At which biaxial strain in the (001) plane does the effective electron mass of TaNbAl2O8 (Cm) come to 1.532 mₑ, within a tolerance of 0.009 mₑ? To answer this, a series of WC calculations was run in SIESTA. Calculations are available only at -1.5, -0.75, 0, +0.75 and +1.5 %, so the answer can be given only in terms of these settings.

The search begins at 0 %, where the calculation yields 1.429 mₑ.

The value lies below the target, but one run alone cannot show which way to go, and a second run at +1.5 % therefore follows. It gives 1.536 mₑ.

This lies within the tolerance of the target, and the search therefore ends here.